### CdCN2 (R-3m): finding the biaxial strain in the (0001) plane that gives the wanted band gap

At what biaxial strain in the (0001) plane does the band gap of CdCN2 (R-3m) reach 4.12 eV, within 0.01 eV? We answer this with evGW0@r2SCAN calculations in VASP 6.6.1. The structures used here come from an earlier relaxation with r2SCAN. The calculations can be done at -1, -0.5, 0, +0.5 and +1 %. No other settings are available.

First run: at 0 %, we get 4.07 eV. We are below the target, but one run gives no direction. The second run, at +0.5 %, gives 4.03 eV.

Using a straight line through the last two runs, we expect the target near −0.62 %. The closest setting is −0.5 %, and it gives 4.12 eV. The search ends here, after three runs, since this result meets the target within the tolerance.